Matching a target longitudinal speed of sound among crystals of space group P-4m2

The question is which of 12 crystals of space group P-4m2 has a longitudinal speed of sound of 3.31 km/s, within 0.10 km/s. To answer it, the longitudinal speed of sound is calculated with PBEsol in GPAW, one candidate after the other. The mean nearest-neighbour distance of each candidate is known from earlier calculations and is listed below.

| candidate | mean nearest-neighbour distance (Å) |
|---|---|
| ScAlP2 | 2.428 |
| AgGaS2 | 2.362 |
| In3AuSb2Te2 | 2.769 |
| In3CuP2Te2 | 2.551 |
| In3AuP2Te2 | 2.615 |
| In2AsN | 2.320 |
| In3AgP2Te2 | 2.623 |
| Nb2Co2SiGe | 2.424 |
| In3AgAs2Te2 | 2.674 |
| CsKCdSe2 | 2.998 |
| MgHgS2 | 2.473 |
| Mg3HgS4 | 2.459 |

Among crystals of space group P-4m2, a larger mean nearest-neighbour distance mostly goes with a lower longitudinal speed of sound, according to earlier results. The search uses this to choose the next candidate.

1. The search begins with In3AgP2Te2. Its longitudinal speed of sound is 3.85 km/s.
2. This is too high, so a crystal with a larger mean nearest-neighbour distance is tried next: In3AuSb2Te2, whose mean nearest-neighbour distance is 2.769 Å. It gives 3.30 km/s.

The search is complete. The 3.30 km/s found for In3AuSb2Te2 lies within the tolerance.